## Searching crystals that contain gold for a given bulk modulus

Which of these 13 crystals that contain gold has a bulk modulus of 73.20 GPa, within 5.00 GPa? We calculate the bulk modulus one candidate at a time with PET-OMAD-S in UPET 0.3.1.

For each candidate, the volume per atom is already known from earlier calculations, as listed here.

```
candidate	volume per atom (Å³)
KAuF4 (I4/mcm)	17.2
Ga3In2AuBi6 (P3m1)	33.7
Y2Zn2AuPt (P4mm)	19.1
AuPt (P4/mmm)	15.9
AgAuHgSiTe4 (I-4)	30.6
Zn3Cu5Au4 (P321)	14.0
MgAuSb (half-Heusler)	22.4
RbAuTe (P6_3/mmc)	33.0
Ca2AuN (Cmcm)	19.1
In3Ag12Au (Pmmm)	17.4
In4Au (Ccce)	24.1
CuAgAu4Sn6 (R3)	21.8
InAgAu4 (R3)	17.5
```

For crystals that contain gold, earlier results point to a pattern: when the volume per atom is larger, the bulk modulus is mostly lower. We choose candidates with that in mind. The first candidate is CuAgAu4Sn6, and its bulk modulus comes out as 82.28 GPa. Since that is too high, we choose MgAuSb, with a larger volume per atom of 22.4 Å³, and obtain 70.47 GPa. That is close enough to 73.20 GPa. This crystal is the answer, and the search took two runs.